## Mean nearest-neighbour distance across crystals of space group P-6m2

Using MACE-MPA-0 in MACE, candidates from 14 crystals of space group P-6m2 are calculated one after the other until one has a mean nearest-neighbour distance within 0.0300 Å of 2.0588 Å. For guidance, the table gives the known mean atomic mass of every candidate.

| candidate | mean atomic mass (u) |
|---|---|
| NdFeAuSi3 | 80 |
| PdPtRu2Si2 | 93 |
| ZrTaAlC | 78 |
| TiNb3C2N2 | 47 |
| Sc5Al3N8 | 26 |
| Au2PtIr | 195 |
| Cu3Au3Sn2 | 127 |
| HfVNi6 | 73 |
| TaNbP2 | 84 |
| Nb2VCN2 | 46 |
| TaV2N3 | 54 |
| Y4P2S3 | 57 |
| IrRu3 | 124 |
| ZrTa8AlC6 | 102 |

For crystals of space group P-6m2, past results show a higher mean atomic mass usually together with a larger mean nearest-neighbour distance. Candidates are picked accordingly.

For Au2PtIr, the first candidate, the calculated mean nearest-neighbour distance is 2.7980 Å. With the value too high, HfVNi6 comes next for its lower mean atomic mass of 73 u, and it gives 2.5162 Å. Too high. Next is Nb2VCN2, which has a lower mean atomic mass (46 u), giving 2.1730 Å. The result lies above the target, so the search moves to a lower mean atomic mass. Sc5Al3N8, at 26 u, gives 2.0719 Å. This is the crystal we were looking for, so the search stops here.